Question: which of 14 crystals of four elements has a formation energy of −2.44 eV/atom, within 0.09 eV/atom? We calculate the formation energy with HSE06 in VASP, one candidate at a time. The table lists the mean nearest-neighbour distance of every candidate, taken from earlier calculations.

| candidate | mean nearest-neighbour distance (Å) |
|---|---|
| Ca2ScRuO6 (C2/m) | 2.03 |
| AlGaAg2S4 (I-42m) | 2.35 |
| ZnCu2GeSe4 (I-4) | 2.41 |
| Sr2TiSnO6 (Fm-3m) | 2.13 |
| Ca2Mg4Se3S3 (P2/c) | 2.67 |
| ZnHg2PbS4 (R3m) | 2.53 |
| Al2GaAg3S6 (P31m) | 2.41 |
| Mg2AlGa3O8 (R-3m) | 1.95 |
| SrNbNO2 (P4mm) | 2.04 |
| SrGe2PbO6 (Fm-3m) | 2.07 |
| Ba2ScRuO6 (Fm-3m) | 2.15 |
| AlGa3Ag4S8 (C2) | 2.35 |
| Li3NbTe3Se (R3m) | 2.54 |
| Zn2GaAgS4 (Ama2) | 2.32 |

In earlier results for crystals of four elements, mean nearest-neighbour distance and formation energy mostly rise together: a larger mean nearest-neighbour distance, a higher formation energy. That tells us where to look. First candidate: SrGe2PbO6. Its formation energy comes out at −1.83 eV/atom. The result is above the target, so we move to a smaller mean nearest-neighbour distance. Mg2AlGa3O8 has 1.95 Å and gives −2.48 eV/atom. That settles it. This crystal is the one looked for.